Runs with PBEsol in VASP 6.6.1 are used to find the biaxial strain in the (10-10) plane at which Zr5HfN6 (P-6m2) reaches a density of 8.195 g/cm³. A deviation of up to 0.020 g/cm³ is accepted. Calculations are available only at 0, +1.2, +2.4 and +3.6 %.

The first run is at 0 %. It gives 8.482 g/cm³. A result that is too high calls for a change of setting. The change is chosen because stretching a crystal usually lowers its density. +2.4 % is taken next. It yields 8.194 g/cm³. This is within the tolerance. The search ends here.